Which of 10 crystals of four elements has a formation energy of -0.66 eV/atom, within 0.10 eV/atom? Candidates were calculated one after another with LDA in SIESTA.

For each candidate, the table below lists the mean nearest-neighbour distance from earlier calculations.

```
candidate	structure	mean nearest-neighbour distance (Å)
SnPb4Te4S	R3m	3.1118
Mg2CdPbF8	I4/mmm	2.2206
ScIn2Sb2As	P-6m2	2.6870
KLi3Nb4O12	R3	1.9605
Cd2Sn2Se3S	Pm	2.7593
TiTaVSi6	P2	2.4960
SiPbCO	P3m1	1.9312
Zn3CdTe2S2	P3m1	2.4444
Sc2AlInN4	P2/m	2.1639
Hg4Te2SeS	P4/mmm	2.8845
```

Earlier results for crystals of four elements show that those with a larger mean nearest-neighbour distance mostly have a higher formation energy, and this trend guided the choice of candidates. The first candidate, Hg4Te2SeS, gives a formation energy of -0.12 eV/atom. With the value above the target, we turned to ScIn2Sb2As, whose mean nearest-neighbour distance is smaller at 2.6870 Å, giving -0.20 eV/atom. Next, TiTaVSi6 was chosen for its smaller mean nearest-neighbour distance of 2.4960 Å, since the previous value was too high. It yields -0.61 eV/atom. Since its value matches the target of -0.66 eV/atom within the tolerance, this crystal is the one that was looked for.